## Screening crystals that contain lithium for a target density

We want to find, among 13 crystals that contain lithium, one whose density is 7.755 g/cm³ to within 0.200 g/cm³. Each candidate is calculated in turn with AM05 in SIESTA. The following table lists the mean atomic mass of all candidates, which is already available.

```
candidate     structure  mean atomic mass (u)
LiAg2Ge         Heusler                 73.83
LiZn3Ag4          Im-3m                 79.32
LiGaSi     half-Heusler                 34.92
Li2Se3C        P6_3/mcm                 43.80
LiLaCdP2           Pmmm                 64.04
CsLi2CuO2        I4/mmm                 40.39
Na3Li2Cl5          C2/m                 26.01
LiGa2Pt         Heusler                 85.37
Li2TaSbO6           R-3                 41.26
Li3Ag             Fm-3m                 32.17
NaLiLu2O4         I-4m2                 55.48
CsLi3Br4          Pm-3m                 59.17
LiYCu2P2          P-3m1                 47.48
```

For crystals that contain lithium, earlier results suggest that the mean atomic mass and the density mostly rise together, so those with a higher mean atomic mass tend to have a higher density. This guides the choice. Starting with Na3Li2Cl5, the density is 2.092 g/cm³. Below target. The next choice is LiAg2Ge, with a higher mean atomic mass of 73.83 u. Its result is 7.779 g/cm³. This is the crystal we were looking for, so the search ends here, after two runs.